For LiF (rock salt), we look for the share of Li replaced by Na that gives a band gap of 6.415 eV within 0.070 eV, using PBEsol calculations in the unnamed plane-wave code. Runs are possible only at 0, 25, 75 and 100 %, and the search therefore stays within this set.

We start at 100 % and obtain 6.200 eV.

The first run uses the outermost setting and returns a value that is too low, so every remaining candidate lies on one side of it. The next run uses 25 % and gives 7.767 eV.

Since the results at 25 % and 100 % bracket the target, we choose 75 %, which lies in between, and obtain 6.546 eV.

Neither 75 % nor 100 % gives a result within the tolerance, although the target of 6.415 eV lies between them and no setting exists in between. The closer of the two is 75 % with 6.546 eV. Drawing a straight line between both results, we estimate 84 %.